Tuning the lattice parameter b of AlIn3SbP3 (Amm2): a search over share of P replaced by As

Runs with PET-MAD-S 1.6 in UPET are used to determine the share of P replaced by As at which AlIn3SbP3 (Amm2) has a lattice parameter b of 8.466 Å, within 0.010 Å. Results can only be obtained for 0, 33.3, 66.7, 83.3 and 100 %.

At 66.7 %, the first calculation gives 8.543 Å. As the result is too high and the direction is not yet known, a further run is made at 83.3 %. This gives 8.572 Å. On a linear estimate from the two latest runs, the target lies near 23 %. The nearest setting is 33.3 %, giving 8.461 Å. The result is within the tolerance, and no further runs are needed.